This search looks for the biaxial strain in the (001) plane that brings the mean nearest-neighbour distance of MnCo2Ni2Pt2Ru (P4/mmm) to 2.536 Å, to within 0.001 Å, using r2SCAN calculations in the unnamed plane-wave code. Runs are available only at the following settings: -3.6, -2.4, -1.2 and 0 %.

The search starts at 0 %, where the result is 2.539 Å. It is known that stretching a crystal usually moves its atoms apart. As the value so far is too high, −2.4 % is the appropriate next setting. It yields 2.533 Å. From the last two runs, a linear estimate places the target at about −1.2 %. At −1.2 %, the nearest setting available, the result is 2.536 Å. The target of 2.536 Å is met within the tolerance after three runs.